**Crystals that contain carbon with a chosen shear modulus**

This entry searches 13 crystals that contain carbon for one with a shear modulus of 157.68 GPa, within 6.00 GPa. Each candidate is calculated in turn with r2SCAN in the unnamed code. The volume per atom of each candidate comes from earlier calculations and is collected in the following table.

<table>
<tr><th>candidate</th><th>structure</th><th>volume per atom (Å³)</th></tr>
<tr><td>HfAl2W3C2</td><td>P3m1</td><td>13.9</td></tr>
<tr><td>ZrC</td><td>NiAs type</td><td>13.0</td></tr>
<tr><td>TiWC2</td><td>P4/mmm</td><td>10.2</td></tr>
<tr><td>MoC</td><td>WC type</td><td>10.3</td></tr>
<tr><td>VMoC</td><td>P3m1</td><td>11.6</td></tr>
<tr><td>TaNbC2</td><td>P-4m2</td><td>14.0</td></tr>
<tr><td>W3P2C</td><td>R32</td><td>13.1</td></tr>
<tr><td>TaSiC2</td><td>R3m</td><td>12.3</td></tr>
<tr><td>Ta2VMoC2</td><td>P3m1</td><td>12.7</td></tr>
<tr><td>TiNbAlC</td><td>P-6m2</td><td>14.1</td></tr>
<tr><td>HfNb2CN2</td><td>P-3m1</td><td>11.3</td></tr>
<tr><td>TaW2C3</td><td>P-6m2</td><td>10.7</td></tr>
<tr><td>Sn3CO8</td><td>C2</td><td>12.2</td></tr>
</table>

Earlier results for crystals that contain carbon show that those with a larger volume per atom mostly have a lower shear modulus, which helps guide the choice. The first crystal calculated is ZrC. Its shear modulus is 134.93 GPa. Too low. Moving to a smaller volume per atom, the next choice is TaSiC2 (12.3 Å³), which yields 105.26 GPa. TaSiC2 breaks the rule of thumb, moving away from the target. So the volume per atom is only a rough guide, and the search goes on from here. To bring the value up, a crystal with a smaller volume per atom is needed. HfNb2CN2, with a volume per atom of 11.3 Å³, gives 167.93 GPa. From a straight line through the last two points, the target corresponds to a volume per atom of roughly 11.5 Å³. Among the remaining crystals, VMoC with 11.6 Å³ comes closest. It gives 152.44 GPa. The result falls within the tolerance, so this crystal is the answer and no more candidates need checking.